**Which of the point defects in crystals that contain sulfur comes closest to the target change in volume per atom**

The question for this part of the work was which of 16 point defects in crystals that contain sulfur reaches a change in volume per atom of 1.76 %, within 0.20 %. We answered it with r2SCAN+D3(BJ) calculations in VASP 6.6.1, one candidate after another. The table below lists the distance to the site's neighbours of the candidates, taken from calculations carried out earlier.

```
candidate    crystal structure                      defect  mean distance to neighbours (Å)
Ga3InSe3S                 P3m1  Si-doped, cell of 32 atoms                            2.312
PtSeS                     P3m1                    8.33% Sb                            2.633
NbW3Se6S2                 P3m1   P-doped, cell of 36 atoms                            2.402
HfTaTe2S2                 P3m1                    12.5% Br                            2.859
SnTeS                     P3m1                    8.33% Ga                            2.852
GaInSeS                    R3m  Cl-doped, cell of 32 atoms                            2.728
Hf2Sn2Se5S3                 Pm  Bi-doped, cell of 24 atoms                            3.087
WMoSeS3                     Cm  Re-doped, cell of 24 atoms                            2.414
NbMoSe3S                  P3m1  Cl-doped, cell of 36 atoms                            2.545
SnS2                 CdI2 type  Br-doped, cell of 27 atoms                            2.859
WSnSeS3                   P3m1  Br-doped, cell of 24 atoms                            2.638
MoSeS                    P-3m1                      25% Sb                            2.860
WMoS4                      R3m   P-doped, cell of 24 atoms                            2.402
W3MoSe6S2                 P3m1                    16.7% Br                            2.652
NbW3SeS7                  P3m1  Cl-doped, cell of 36 atoms                            2.519
Hf3Se5S                   P3m1  Br-doped, cell of 36 atoms                            2.779
```

Among point defects in crystals that contain sulfur, a larger distance to the site's neighbours has generally gone together with a larger change in volume per atom in earlier results, so the search was steered accordingly.

We began with PtSeS with 8.33% Sb and obtained a change in volume per atom of -1.34 %.

This is too low, so we turned next to a crystal with a larger distance to the site's neighbours, namely MoSeS with 25% Sb, whose distance to the site's neighbours is 2.860 Å. It gave 1.79 %.

That matches the target of 1.76 %, and the search was complete.